Finding the strain along [100] under uniaxial stress at which SiGe2C (P-4m2) has the wanted volume per atom

The question for SiGe2C (P-4m2) is at which strain along [100] under uniaxial stress its volume per atom reaches 16.39 Å³, within 0.01 Å³. We answer it with PET-MAD-S 1.6 calculations in UPET. Only the settings 0, +0.5, +1 and +1.5 % are available for runs.

The first run, at 0 %, gives 16.34 Å³. Our current value was too low. Physics helps here: stretching a crystal usually gives it more volume. That fixes the side of the next setting, +0.5 %, and the run there gave 16.39 Å³. This lies close enough to the target value of 16.39 Å³, so no further runs are needed.